The goal is a crystal with a band gap of 1.13 eV, within 0.20 eV, from among 16 crystals of space group R32. Each candidate is computed separately using PBE in GPAW 26.7.0.

For each candidate, the mean nearest-neighbour distance is already available from previous calculations.

```
candidate    mean nearest-neighbour distance (Å)
BaSnO3                                    2.2162
LaAl2BiO6                                 2.0308
Ba3SiGe2Sn3                               3.0357
Ga7Te10                                   2.6335
VW2N3                                     2.1455
BaHfAl2O6                                 2.0159
BaLa2TiO6                                 2.1169
SrY2SnO6                                  2.1078
CaHfAl2O6                                 1.9531
PtRu5                                     2.6760
BaSc2ZrO6                                 2.0687
GaInS3                                    2.5111
Mn4S3O3                                   2.1068
CuAu5                                     2.8810
YAlO3                                     2.0271
SrHfAl2O6                                 1.9774
```

Among crystals of space group R32, a larger mean nearest-neighbour distance has mostly gone with a smaller band gap in earlier results. The choice of candidates follows this.

Starting with BaHfAl2O6, the result is 3.12 eV. The value lies above the target. Next comes GaInS3, which has a larger mean nearest-neighbour distance, namely 2.5111 Å, and gives 0.17 eV. The result falls short of the target. The next candidate should have a smaller mean nearest-neighbour distance, and BaSnO3, at 2.2162 Å, is chosen. It yields 1.17 eV. The result matches the target of 1.13 eV within the tolerance. This crystal is the one looked for.